The task is to find which of 10 crystals that contain silver has a band gap of 0.5 eV, within 0.1 eV. The band gap is calculated for one candidate at a time, with HSE06 in VASP. The crystal structures had been relaxed beforehand with a different method, r2SCAN.

The table below gives the mean atomic mass of each candidate, which is already known.

| candidate | structure | mean atomic mass (u) |
|---|---|---|
| YAgS2 | P3m1 | 65.2 |
| Ag3AsO3 | R3c | 63.8 |
| CuAgHgGeTe4 | Ama2 | 119.4 |
| CuAgHgGeSe4 | Aem2 | 95.1 |
| Cu3AgBr4 | P-43m | 77.3 |
| In2CuAgTe4 | I-4 | 113.9 |
| Ba2AgSb | Heusler | 126.1 |
| CsAg2Cl3 | Cmcm | 75.8 |
| GaAgSe2 | P-4m2 | 83.9 |
| Cs3K2AgSb2 | R-3m | 103.5 |

To decide which candidate to try, we rely on earlier results for crystals that contain silver, in which those with a higher mean atomic mass mostly have a smaller band gap. Beginning with YAgS2, we find a band gap of 3.1 eV. Since the result is above the target, we turn to a crystal with a higher mean atomic mass, namely In2CuAgTe4 (113.9 u). It gives 0.9 eV. On a straight line through the last two points, the target corresponds to a mean atomic mass of about 122.8 u. We therefore take Ba2AgSb, whose mean atomic mass of 126.1 u is the closest left, and obtain 0.5 eV. This is the crystal we were looking for, so the search ends here after three runs.